The density of LuAuGe (P6_3mc) should come to 12.153 g/cm³, within 0.040 g/cm³. The question is which biaxial strain in the (0001) plane achieves this. Runs with PET-OMAD-S in UPET are used to find out. Only 0, +1.5, +3 and +4.5 % can be used. Other settings are not available for runs.

First run: at 0 %, the value is 12.625 g/cm³.

The value so far is too high. It is known that stretching a crystal usually lowers its density. The next setting is therefore +1.5 %. It gives 12.377 g/cm³.

A linear estimate from the last two runs points to about +2.9 %. The closest setting that can be used is +3 %. The result there is 12.137 g/cm³.

That is close enough to 12.153 g/cm³. No further runs are needed.